The aim is to find, among 8 films that contain vanadium, a crystal with a surface energy of 0.966 J/m², allowing 0.050 J/m². Calculations with PET-OMat-S+D3(BJ) in UPET 0.3.1 are done for one candidate after another. Each candidate's mean nearest-neighbour distance is known from earlier calculations. These values are shown below.

<table>
<tr><th>candidate</th><th>crystal structure</th><th>film</th><th>mean nearest-neighbour distance (Å)</th></tr>
<tr><td>NbVO5(010)</td><td>Cm</td><td>5.6 Å</td><td>1.7633</td></tr>
<tr><td>MgVO3(010)</td><td>Cmcm</td><td>10.1 Å</td><td>1.8449</td></tr>
<tr><td>V2O5(010)</td><td>Pmmn</td><td>17.3 Å</td><td>1.7226</td></tr>
<tr><td>TaVO5(010)</td><td>P2_1/m</td><td>9.3 Å</td><td>1.8084</td></tr>
<tr><td>Na3VO4(100)</td><td>I-42m</td><td>12.5 Å</td><td>1.9280</td></tr>
<tr><td>HfVO4(001)</td><td>P2_1</td><td>9.9 Å</td><td>1.9775</td></tr>
<tr><td>BiVO4(100)</td><td>I4_1/amd</td><td>7.3 Å</td><td>1.8191</td></tr>
<tr><td>VCrO4(110)</td><td>Cmcm</td><td>9.2 Å</td><td>1.7665</td></tr>
</table>

Earlier results give a useful pointer here: among films that contain vanadium, those with a larger mean nearest-neighbour distance tend, in most cases, to have a higher surface energy as well.

We begin with TaVO5(010), for which the calculation gives 0.860 J/m². As the value is too low, the next candidate should have a larger mean nearest-neighbour distance. For BiVO4(100), with 1.8191 Å, the calculation gives 0.505 J/m². The value for BiVO4(100) went away from the target rather than toward it. Clearly the mean nearest-neighbour distance is not the whole story, and the search continues. Being below the target, this result leads us to MgVO3(010), which has a larger mean nearest-neighbour distance of 1.8449 Å. The calculation returns 0.990 J/m². That crystal meets the target within the tolerance, so the search concludes here, having taken three runs.